Screening crystals of space group Cm that contain arsenic for a target formation energy

Goal: find one of 9 crystals of space group Cm that contain arsenic with a formation energy of -0.16 eV/atom, within 0.01 eV/atom. Candidates are calculated one by one with PBEsol in Quantum ESPRESSO.

For all candidates, the mean atomic mass is known in advance:

```
candidate      mean atomic mass (u)
Ga2In4SbAs2P3                 80.27
GaAlAs2                       61.64
Ga3As2P                       65.00
In4B2As3P3                    66.55
In6SbAs5                      98.77
Ga2InAsP2                     65.19
Ga7SbAs2P4                    63.11
Al2Ga2As3P                    56.14
AlGa4InAs6                    72.52
```

The choice follows a trend seen in earlier results for crystals of space group Cm that contain arsenic. When the mean atomic mass is higher, the formation energy is mostly higher too.

First candidate: Ga2InAsP2. Result: -0.31 eV/atom. Below the target, so we move to a higher mean atomic mass. Ga2In4SbAs2P3 has 80.27 u and gives -0.19 eV/atom. The result is below the target. Next is In6SbAs5, whose mean atomic mass is higher, at 98.77 u. It gives -0.16 eV/atom. This is the one that was looked for. The search stops after three runs.